The task is to find the biaxial strain in the (001) plane at which the volume per atom of Zn2Cd2TeSe3 (Cm) reaches 26.11 Å³, within 0.07 Å³. Calculations with Stillinger-Weber in LAMMPS answer it. Only -4.5, -3, -1.5 and 0 % can be used. Other settings are not available for runs.

The search starts at 0 %. The result is 26.53 Å³.

The value so far is too high. It is known that stretching a crystal usually gives it more volume. The next setting is therefore -3 %. It gives 25.62 Å³.

The last two runs suggest, on a straight line, a setting of about -1.4 %. The nearest available one is -1.5 %. At -1.5 %, the value is 26.07 Å³.

This is within the tolerance. The search ends.